Which of 12 crystals that contain boron has a minimum direct gap of 6.9 eV, within 0.3 eV? We calculate the minimum direct gap with PBEsol in VASP, one candidate at a time.

Earlier calculations provide the mean nearest-neighbour distance of all candidates, listed here.

<table>
<tr><th>candidate</th><th>mean nearest-neighbour distance (Å)</th></tr>
<tr><td>AlB3P4 (Cm)</td><td>2.01</td></tr>
<tr><td>Be3B2O6 (P4_2/mnm)</td><td>1.54</td></tr>
<tr><td>LiSiBO4 (I-4)</td><td>1.57</td></tr>
<tr><td>MgAgBO3 (P6_3/mmc)</td><td>1.70</td></tr>
<tr><td>Al2In2BN5 (I-4m2)</td><td>1.91</td></tr>
<tr><td>Ba2CaB2O6 (C2/m)</td><td>1.72</td></tr>
<tr><td>B4C (R-3m)</td><td>1.61</td></tr>
<tr><td>Ga2B3P5 (Imm2)</td><td>2.05</td></tr>
<tr><td>K3Nb3B2O12 (P31m)</td><td>1.81</td></tr>
<tr><td>GaB3SbN3 (R3m)</td><td>1.60</td></tr>
<tr><td>Al2BSbP2 (P3m1)</td><td>2.22</td></tr>
<tr><td>RbBe2BO3F2 (R32)</td><td>1.61</td></tr>
</table>

Among crystals that contain boron, a larger mean nearest-neighbour distance has mostly gone with a smaller minimum direct gap in earlier results. This guides which candidate to try next.

Starting with GaB3SbN3, we obtain 2.9 eV. Since the result is below the target, the next candidate should have a smaller mean nearest-neighbour distance. We choose Be3B2O6 (1.54 Å), which gives 7.8 eV. From a straight line through the two most recent results, the target corresponds to a mean nearest-neighbour distance of about 1.55 Å. The closest remaining crystal is LiSiBO4 (1.57 Å), with a result of 7.0 eV. The result is within the tolerance, so this is the crystal we were looking for.